# Search over share of Ga replaced by Al for a target lattice parameter c in GaCdAsS (R3m)

Which share of Ga replaced by Al gives GaCdAsS (R3m) a lattice parameter c of 20.22 Å, within 0.01 Å? Runs with HSE06 in the unnamed plane-wave code are used to find it. Runs are available only at 0, 25, 50, 75 and 100 %.

Starting at 75 %, the calculation gives 20.12 Å.

The value falls short of the target. With only one run the direction is unclear. At 25 %, the second run gives 20.19 Å.

The last two runs, joined by a straight line, point to about 4 %. The next run is at 0 %, the nearest setting. It gives 20.22 Å.

No further runs are needed. The tolerance is met.

The runs are summarized in the table below. They appear in the order in which they were carried out.

```
share replaced (%)  c (Å)
75                  20.12
25                  20.19
0                   20.22
```